Question: at which strain along [100] under uniaxial stress does the volume per atom of Hf3Ti2NbN6 (Amm2) come to 10.65 Å³, within 0.02 Å³? I answer it with PBEsol calculations in VASP. My choice is limited to 0, +1.5, +3 and +4.5 %.

I begin with +3 % and get 10.86 Å³. I need to correct a value that is too high. Given that stretching a crystal usually gives it more volume, the setting to try is 0 %. It yields 10.64 Å³. That meets the target of 10.65 Å³, and I end the search. If interpolated between runs, 10.65 Å³ falls at about +0.14 %.